The aim here is to find the thickness of a film with (100) faces at which the band gap of MgZn4S5 (I-4) comes to 1.645 eV, within 0.020 eV. Each step is a PBEsol calculation run in GPAW. Calculations are available only at 4.3, 8.6, 12.8 and 17.1 Å, so the answer has to be one of these settings.

At 17.1 Å, the starting point, the result is 1.587 eV. Starting from the end of the range gave a value that was too low. That leaves settings on one side only. With 8.6 Å the result is 1.705 eV. Since the target falls between the values at 8.6 Å and 17.1 Å, we try 12.8 Å, which lies in between, and obtain 1.632 eV. That is close enough to 1.645 eV, and the search stops after three runs.

The runs described above are listed below in the order in which they were carried out.

| thickness (Å) | band gap (eV) |
|---|---|
| 17.1 | 1.587 |
| 8.6 | 1.705 |
| 12.8 | 1.632 |